# Finding a target maximum zone-centre phonon frequency without LO shift among crystals of four elements

Target: a maximum zone-centre phonon frequency without LO shift of 433.77 cm⁻¹, tolerance 20.00 cm⁻¹, among 11 crystals of four elements. The calculations use PET-OMat-S in UPET 0.3.1 and treat one candidate at a time. The mean nearest-neighbour distance of each candidate is known from earlier calculations and appears below.

```
candidate   structure  mean nearest-neighbour distance (Å)
LiAlAgAu        F-43m                                 2.76
Mg2AlCuSe4      I-42m                                 2.47
Ta4AlInC2       P-6m2                                 2.37
Y2ScAlN4         R-3m                                 2.28
KBa2PCl2        P-6m2                                 3.22
Zr2SiGeS2       P-4m2                                 2.64
Y2GaBBi4         P3m1                                 2.75
TiAgIrMo         Pmm2                                 2.77
Ca6BiSbN2       Fm-3m                                 2.65
RhIrWMo          Pmmm                                 2.76
TiSiSnC          Pmm2                                 2.15
```

In crystals of four elements, a larger mean nearest-neighbour distance usually comes with a lower maximum zone-centre phonon frequency without LO shift, according to earlier results. The search relies on this.

1. The candidate Ta4AlInC2 goes first and gives 662.23 cm⁻¹.
2. Since the value is too high, we choose Y2GaBBi4, whose mean nearest-neighbour distance is larger at 2.75 Å. Its result is 427.03 cm⁻¹.

That is within the tolerance, so this crystal is the one sought. The search stops here.